### Which of the crystals that contain aluminium has the wanted effective electron mass?

This example searches among 10 crystals that contain aluminium. The goal is an effective electron mass of 0.52 mₑ, within 0.02 mₑ. Each run calculates one candidate with PBEsol in CP2K.

We already know the minimum direct gap of every candidate from earlier calculations. The values are as follows.

```
candidate         minimum direct gap (eV)
Al2InSbAs2 (Cm)                      0.57
AlGaInAs3 (Cm)                       0.46
LaLuAl2O6 (Imm2)                     4.37
AlF3 (R-3c)                          7.67
Al2SbAs (P-4m2)                      0.68
Al3GaO6 (R3)                         4.75
Al3Ga2InSb6 (Cm)                     0.41
LuAlO3 (R3c)                         5.08
Al2Au2SeS3 (C2)                      1.63
ScAlIn2N4 (R-3m)                     1.74
```

For crystals that contain aluminium, earlier results link the two properties: a larger minimum direct gap mostly comes with a larger effective electron mass. This tells us which candidate to try. For Al2InSbAs2, the first candidate, we get 0.05 mₑ. The result lies below the target. So we turn to LuAlO3, which has a larger minimum direct gap of 5.08 eV. Its value is 0.38 mₑ. A linear estimate from the last two results gives a minimum direct gap of about 6.99 eV. Among the crystals left, AlF3 is nearest, at 7.67 eV. There we get 0.65 mₑ. The results so far and the search rule place the wanted minimum direct gap between 5.08 eV and 7.67 eV. None of the untried candidates has a minimum direct gap in that range. The closest result was that of AlF3, at 0.65 mₑ. The search ends here after three runs.